For In3BrO4 (P4/mmm), I look for the pressure that brings the density to 6.81 g/cm³, with a tolerance of 0.06 g/cm³. Each run is a PBEsol calculation in GPAW. For this question, I am limited to 0, 4, 8 and 16 GPa.

I begin at 8 GPa, which gives 7.21 g/cm³. My result is too high at this point. Since pressure raises the density, the next setting should be 4 GPa. It gives 6.82 g/cm³. This result, 6.82 g/cm³ at 4 GPa, is within the tolerance, so the search ends after two runs.